## Which of the crystals that contain gallium reaches a target bulk modulus

Among 13 crystals that contain gallium, we look for a bulk modulus of 31.6 GPa within 2.0 GPa, computing each candidate with rVV10 in the unnamed code.

The following table gives the mean nearest-neighbour distance of the candidates, as obtained in earlier calculations.

| candidate | mean nearest-neighbour distance (Å) |
|---|---|
| TiGaCl6 (R3) | 2.4184 |
| Ga2TeSe2 (R-3m) | 2.6544 |
| Ga2Te2Se (R-3m) | 2.7961 |
| GaSe (R3m) | 2.4961 |
| Ga2Fe2O5 (P-3m1) | 1.9679 |
| Ga4BiSb3 (I4mm) | 2.8784 |
| AlGa2InO6 (Cm) | 1.9051 |
| Ga2Se5 (C2/m) | 2.4755 |
| GaAlP2 (P-4m2) | 2.3876 |
| Ga4TeSe3 (Pm) | 2.5197 |
| Ga2CoS4 (P-3m1) | 2.3123 |
| Ga4TeSe3 (P3m1) | 2.5237 |
| Ga2CuS4 (P-3m1) | 2.3147 |

Among crystals that contain gallium, a larger mean nearest-neighbour distance has mostly gone together with a lower bulk modulus in earlier results, and the search makes use of this. The first candidate is Ga2Fe2O5, and its bulk modulus comes out as 104.1 GPa. This is too high, so we take a crystal with a larger mean nearest-neighbour distance next: Ga2Te2Se, whose mean nearest-neighbour distance is 2.7961 Å. It gives 41.6 GPa. To lower the result, we pick Ga4BiSb3, whose mean nearest-neighbour distance is larger at 2.8784 Å. The calculation gives 30.7 GPa. The result lies within the tolerance. We take this crystal as the answer and end the search.